Selection of crystals that contain gallium by Young's modulus

This search looked among 12 crystals that contain gallium for one with a Young's modulus of 76 GPa, within 4 GPa. Candidates were calculated one after another using MACE-MPA-0 in MACE. Values of the mean nearest-neighbour distance were available from earlier calculations for all candidates. They are collected in the table below.

| candidate | mean nearest-neighbour distance (Å) |
|---|---|
| AlGaIn2O6 (Imm2) | 1.8751 |
| Al2Ga2SnO8 (C2/m) | 1.8587 |
| YGaIn2N4 (Pm) | 2.0945 |
| Ga7AsP6 (Imm2) | 2.3889 |
| DyGaO3 (R3c) | 2.0215 |
| GaInSb2 (R3m) | 2.7338 |
| Al3GaPt2 (Pn-3m) | 2.5762 |
| Ga2CO (P3m1) | 1.9782 |
| ScAl4Ga3N8 (Cm) | 1.9240 |
| ScGaO3 (C2/c) | 1.8816 |
| GaNi (CsCl type) | 2.5269 |
| Ti4Al3Ga (Pmmm) | 2.8043 |

For crystals that contain gallium, earlier results indicated that the Young's modulus is mostly lower where the mean nearest-neighbour distance is larger. This was used to pick candidates.

1. The first candidate was Ga7AsP6, with a Young's modulus of 107 GPa.
2. To bring the value down, a larger mean nearest-neighbour distance was needed. Al3GaPt2, with a mean nearest-neighbour distance of 2.5762 Å, came next and gave 84 GPa.
3. The straight line through the two latest results met the target at a mean nearest-neighbour distance of about 2.6413 Å, and GaInSb2, at 2.7338 Å, was the nearest candidate left. It gave 54 GPa.

No crystal was found. Over three runs, the computed values, together with the search rule, narrowed the expected mean nearest-neighbour distance to the range from 2.5762 Å to 2.7338 Å. No untried candidate lay in this range. The closest computed value was 84 GPa, for Al3GaPt2.